There are 13 crystals that contain indium. We need one with an elastic constant C13 of 10.2 GPa within 1.0 GPa. Each candidate is run separately with r2SCAN+D3(BJ) in VASP 6.6.1. The table lists the volume per atom for each candidate, from earlier calculations.

```
candidate,volume per atom (Å³)
AlInTe2 (P-6m2),33.62
GaInS2 (R3m),23.85
InAlSb2 (P3m1),31.76
AlGaInAs3 (P3m1),24.29
GaInSb2 (P3m1),31.55
InAs (wurtzite),28.09
In2TeSe (P6_3mc),32.83
GaInSe2 (R3m),27.00
AlGaIn2Sb4 (P3m1),31.68
In2AsP (P-4m2),26.69
In2SbAs (P-4m2),31.34
GaInAs2 (P3m1),25.24
InGeTe3 (P-31m),31.91
```

Earlier results for crystals that contain indium show that a larger volume per atom mostly goes with a lower elastic constant C13. This guides the choice.

Run 1 is InAlSb2. The elastic constant C13 comes out at 25.4 GPa.

Too high. Next is a crystal with a larger volume per atom: AlInTe2, at 33.62 Å³. It gives 8.3 GPa.

By a straight line through the last two results, the target lies near 33.41 Å³ in volume per atom. In2TeSe is closest at 32.83 Å³. It gives 10.2 GPa.

This is the crystal that was looked for. The search ends after three runs.